Using LDA in CP2K 2026.2, we search for the pressure at which the lattice parameter a of CuSbF4 (Cmmm) equals 6.655 Å, give or take 0.020 Å. Calculations are available only at 0, 3, 6 and 12 GPa, so the answer has to be one of these settings.

The first run, at 0 GPa, gives 6.853 Å.

The value so far is too high. Since pressure usually shortens the lattice parameters, the next setting to try is 3 GPa, which gives 6.745 Å.

The linear estimate from the last two runs is about 5.5 GPa. The nearest setting we can use is 6 GPa, giving 6.654 Å.

That is close enough to 6.655 Å, and the search stops after three runs.

Here, in the order they were made, are all the runs discussed above.

| pressure (GPa) | a (Å) |
|---|---|
| 0 | 6.853 |
| 3 | 6.745 |
| 6 | 6.654 |